# The minimum direct gap of BaSr2Hf4PbO12 (I4/mmm) as a function of pressure

The question addressed is which pressure brings the minimum direct gap of BaSr2Hf4PbO12 (I4/mmm) to 5.98 eV, within 0.01 eV. Answers are obtained from PBE0@PBE calculations carried out in GPAW. All structures were first relaxed using PBE, and the present calculations were performed on these relaxed structures. Calculations are available only at the following settings: 0, 5, 10 and 15 GPa.

At 10 GPa, the initial calculation yields 6.09 eV. As the result exceeds the target and its dependence on the setting is not yet known, a second point is taken at 0 GPa, which gives 5.87 eV. A straight line through the last two results reaches the target at about 5.0 GPa. The nearest available setting, 5 GPa, gives 5.98 eV. The result lies within the tolerance, so the search is concluded.